Finding the thickness of a film with (100) faces that gives Al3Ru4Mo (I4/mmm) a target density of states near the Fermi level

The aim here is to find the thickness of a film with (100) faces at which Al3Ru4Mo (I4/mmm) has a density of states near the Fermi level of 1.06 states/eV per atom, within 0.02 states/eV per atom, using r2SCAN calculations in VASP. Only the settings 4.2, 6.4, 8.5 and 10.6 Å are available for runs in this workflow.

A first calculation at 8.5 Å returns 0.66 states/eV per atom. The result falls short of the target. To establish the direction, a further run is made at 6.4 Å, returning 0.83 states/eV per atom. The step was not large enough. Going on to 4.2 Å gives 1.07 states/eV per atom. This lies within the tolerance, so the search ends.